The question is which of the 12 crystals that contain indium reaches a maximum zone-centre phonon frequency without LO shift of 165 cm⁻¹ within 30 cm⁻¹. Each candidate gets its own calculation with MACE-MPA-0 in MACE 0.3.16.

Earlier calculations provide the volume per atom of every candidate. The table shows them.

| candidate | structure | volume per atom (Å³) |
|---|---|---|
| InB3P4 | P-43m | 14.8 |
| In4BiSb3 | P-43m | 36.9 |
| YInB2N4 | Cm | 12.6 |
| ScIn3 | Cu3Au type | 23.3 |
| InAgSO | P3m1 | 20.4 |
| BaHfIn2O6 | P4/mmm | 14.2 |
| Ba4NbInO8 | C2/m | 17.3 |
| ScIn3Cu4O8 | P2/m | 14.1 |
| ScInCu2O4 | P2/m | 13.8 |
| SrLaInO4 | I4mm | 15.6 |
| Al5InSbN5 | P3m1 | 13.7 |
| InAlN2 | P-6m2 | 13.0 |

Among crystals that contain indium, those with a larger volume per atom mostly have a lower maximum zone-centre phonon frequency without LO shift. Earlier results show this. The search uses it. The first candidate is ScIn3Cu4O8. Its maximum zone-centre phonon frequency without LO shift comes out at 659 cm⁻¹. The result is above the target, so a crystal with a larger volume per atom comes next. This is ScIn3, with 23.3 Å³. Its result is 178 cm⁻¹. This is the crystal sought. The search took two runs.